Finding the pressure at which Ru (hcp) reaches a target mean nearest-neighbour distance

The aim was to find the pressure that brings the mean nearest-neighbour distance of Ru (hcp) to 2.623 Å, within a tolerance of 0.001 Å, on the basis of PBEsol calculations carried out in GPAW. Runs can be carried out only at 0, 2.5, 5 and 10 GPa, with no intermediate settings.

Starting at 0 GPa, we obtain 2.629 Å. So far the value is too high. It is known that pressure usually brings the atoms closer together, and the search therefore continues with 5 GPa, for which we obtain 2.617 Å.

The linear estimate based on the last two runs is about 2.5 GPa, and the closest setting that can be used, 2.5 GPa, gives 2.623 Å. The result lies close enough to 2.623 Å to fall within the tolerance, and no further runs are needed.